**Selecting among crystals of space group C2/m by their formation energies**

Which of 14 crystals of space group C2/m reaches a formation energy of -0.64 eV/atom within 0.10 eV/atom? I address this with MACE-MPA-0 calculations in MACE 0.3.16, one candidate after another.

The table gives the mean nearest-neighbour distance of every candidate, as obtained in earlier calculations.

| candidate | mean nearest-neighbour distance (Å) |
|---|---|
| Zr3Ti2O10 | 2.0454 |
| Cr3S4 | 2.4062 |
| CoNiRu2Si8 | 2.3289 |
| Li2GaInO4 | 2.0671 |
| Fe2Co5 | 2.4612 |
| LaY5Ta2O14 | 2.1105 |
| Nb2Mo4N3 | 2.1017 |
| Hf2Ge3O10 | 1.9297 |
| Ni5Pt | 2.5343 |
| TiVSn2S8 | 2.4444 |
| Ti4CrMoN6 | 2.0785 |
| BaSrGa8 | 2.7906 |
| Li12I2BrCl9 | 2.6279 |
| HfTi2 | 2.9112 |

Since earlier results for crystals of space group C2/m mostly pair a larger mean nearest-neighbour distance with a higher formation energy, I use the mean nearest-neighbour distance to pick which candidate to try. For the first candidate, Li2GaInO4, the calculation gives -1.95 eV/atom. With the result below the target, I move to Cr3S4, whose mean nearest-neighbour distance of 2.4062 Å is larger. The calculation gives -0.66 eV/atom. The value agrees with -0.64 eV/atom within the tolerance, so this crystal is the answer to the search.